Problem: at which pressure does the band gap of Mg3ZnO4 (R-3m) reach 3.39 eV, to within 0.02 eV? We answer this with PBE calculations in CP2K 2026.2. Before the calculations, all structures were relaxed with a different method, PBEsol. Keep in mind that calculations are available only at 0, 3, 6 and 9 GPa, so the answer has to be one of these settings.

At 0 GPa, the first calculation yields 3.35 eV. A value that is too low at an extreme setting leaves only one direction open. Accordingly, 6 GPa was examined next, and it gave 3.59 eV. The results at 0 GPa and 6 GPa lie on either side of the target. A run at 3 GPa, between the two, gives 3.47 eV. There is no setting that works. The target of 3.39 eV falls between the results of the neighbouring settings 0 GPa and 3 GPa, and neither result is close enough. We take 0 GPa, the closer of the two, which gives 3.35 eV. Connecting the two results with a straight line, the target is reached at about 1.0 GPa.